## Solution: tuning the mean nearest-neighbour distance of Cu2Sb (P4/nmm) through the thickness of a film with (100) faces

Problem: at which thickness of a film with (100) faces does the mean nearest-neighbour distance of Cu2Sb (P4/nmm) reach 2.548 Å, within 0.002 Å? I answer this with PET-OMat-S calculations in UPET. For the calculations, I am limited to 4, 6.1, 8.1 and 10.1 Å.

At 4 Å I obtain 2.510 Å.
Starting from the extreme setting gave a value that is too low, so I move inward to 6.1 Å. The result is 2.547 Å.
I am now within the tolerance of the target and stop after two runs.